Locating a target electron affinity for CdSe (zinc blende) by scanning the thickness of a film with (110) faces

For CdSe (zinc blende), the thickness of a film with (110) faces giving an electron affinity of 4.365 eV within 0.020 eV is sought through PBE calculations in GPAW 26.7.0. Within this study, simulations are restricted to 6.6, 8.8, 11 and 13.2 Å.

At 13.2 Å, the initial calculation yields 4.576 eV.
Starting from the outermost setting produced a result that was too high. This leaves one side of the range, and 8.8 Å is tried next, giving 4.373 eV.
The result agrees with the target of 4.365 eV within the tolerance, and the search is complete.